We search 9 crystals of two elements for one with a band gap of 3.6 eV, within 0.2 eV, and calculate the band gap with HSE06 in VASP for one candidate at a time. Before these calculations, PBEsol relaxes all crystal structures. We already know the mean atomic mass of all candidates, as the following table shows.

```
candidate         mean atomic mass (u)
TlCl (rock salt)                119.91
InP (wurtzite)                   72.90
In5Cl9 (R-3c)                    63.80
SiO2 (C222_1)                    20.03
AlAu2 (I4/mmm)                  140.31
NiCu2 (fluorite)                 61.93
TiO2 (C2/c)                      26.62
Si7Sn (R3)                       39.41
SnO2 (P6_422)                    50.24
```

Among crystals of two elements, a higher mean atomic mass mostly goes with a smaller band gap, according to earlier results. The search uses this to pick candidates.

The first candidate is TiO2, and its band gap comes out at 5.2 eV. We are above the target and move to a higher mean atomic mass: SnO2, at 50.24 u, yields 3.7 eV. This crystal meets the criterion, and the search closes.